**Matching a wanted formation energy across crystals of space group Pm**

Using VASP 6.6.1 with SCAN, the workflow calculates the formation energy of 12 crystals of space group Pm one by one until it finds a value of −2.344 eV/atom, within 0.100 eV/atom.

The following table gives the volume per atom of the candidates, taken from calculations made earlier.

```
candidate,volume per atom (Å³)
Mg2BeCd2HgTe6,32.0
GaIn3SbAs3,28.3
Hf2WMoO10,12.7
Al3Ga2In3N8,12.4
Zr2HfNbSi4,16.8
Si5Sn7,27.9
HfWO5,12.6
Y3Al3Ga2N8,13.1
GaInSb2N4,16.6
Sr2SeSO6,14.6
Si2Ge3SnPbC,22.7
HfMoO5,12.7
```

Earlier results for crystals of space group Pm indicate that a larger volume per atom mostly goes with a higher formation energy, and the workflow uses this to choose among the candidates.

The first candidate is HfWO5, whose formation energy comes out as −2.825 eV/atom. Since the result lies below the target, a crystal with a larger volume per atom is taken next: Sr2SeSO6, at 14.6 Å³, which gives −2.300 eV/atom. This crystal satisfies the target within the tolerance, which ends the search after two runs.